## The volume per atom of RuGe (P2_13) as a function of share of Ru replaced by Mo

The task is to find the share of Ru replaced by Mo at which RuGe (P2_13) has a volume per atom of 15.340 Å³, to within 0.050 Å³. The calculations use r2SCAN in GPAW. The choice of settings is limited to 0, 25, 50, 75 and 100 %.

A first run at 0 % returns 14.299 Å³. The first result, taken at an end of the range, was too low. This leaves only one direction open. Running with 50 % gives 14.782 Å³.

The direction was right, the step too short. Going further to 75 % gives 15.066 Å³. The last two runs define a line that meets the target near 99 %. Running at 100 %, the nearest setting, gives 15.339 Å³. The result lies within the tolerance, and the target of 15.340 Å³ is met after four runs.